At which thickness of a film with (001) faces does the net spin moment per atom of FeSi (P2_13) come to 0.90 μB, within 0.02 μB? Calculations with r2SCAN, run in VASP, are used to find out. The settings open to calculation are limited to 4.4, 6.6, 8.8 and 11.1 Å.

The initial calculation, at 11.1 Å, returns 0.64 μB. With the first result too low at an end of the range, only one side of the settings was left to try. Setting 6.6 Å came next and yielded 0.90 μB. That is close enough to the target of 0.90 μB, and the search stops after two runs.